For NiSi2 (fluorite), the strain along [110] under uniaxial stress is varied until the calculated mean nearest-neighbour distance equals 2.330 Å within 0.001 Å. All runs use PBEsol in GPAW. Calculations are available only at the settings -2.25, -1.5, -0.75 and 0 %.

The initial run is made at 0 % and gives 2.338 Å.

At this stage the value was too high. It is known that stretching a crystal usually moves its atoms apart. The search therefore turned to −1.5 %, and the result was 2.330 Å. That result is within the tolerance, and the search is complete after two runs.